This section looks for a crystal among 11 films with (111) faces whose ionisation energy is 4.360 eV, give or take 0.100 eV. Candidates are calculated one by one with PBEsol in VASP. The crystal structures had been relaxed beforehand with PBE.

From earlier calculations, we have the following values of band gap for the candidates.

| candidate | crystal structure | film | band gap (eV) |
|---|---|---|---|
| CdF2(111) | – | 10 Å, F at the surface | 2.981 |
| Si(111) | diamond | 18.9 Å, H-capped | 0.742 |
| Cu2O(111) | Pn-3m | 7.5 Å | 0.534 |
| Cs2SnI6(111) | Fm-3m | 7.0 Å | 0.670 |
| K2PtCl6(111) | Fm-3m | 17.3 Å | 1.833 |
| Rb2TeCl6(111) | Fm-3m | 18.3 Å | 2.650 |
| Mg2Sn(111) | antifluorite | 15.7 Å | 0.167 |
| Cd3Br2F4(111) | – | 10 Å, Br at the surface | 1.953 |
| Cs2TeCl6(111) | Fm-3m | 18.7 Å | 2.764 |
| Ge(111) | diamond | 13.3 Å, H-capped | 0.188 |
| SrH2(111) | fluorite | 6.8 Å | 1.943 |

For films with (111) faces, a larger band gap has mostly gone along with a higher ionisation energy in earlier results. That trend guides which candidate to try.

We begin with K2PtCl6(111), whose ionisation energy comes out as 6.688 eV. The last result is too high, which points to a crystal with a smaller band gap. For Mg2Sn(111), with 0.167 eV, we get 3.388 eV. From a linear estimate based on the last two results, the target lies at a band gap of about 0.658 eV. Among those left, Cs2SnI6(111) is nearest (0.670 eV) and gives 5.800 eV. The last two results, joined by a straight line, suggest a band gap of about 0.370 eV. The closest remaining match is Cu2O(111), with 0.534 eV, giving 4.943 eV. With the result above the target, we try Ge(111), whose band gap of 0.188 eV is smaller. Its result is 4.429 eV. That settles it: this is the crystal the search set out to find.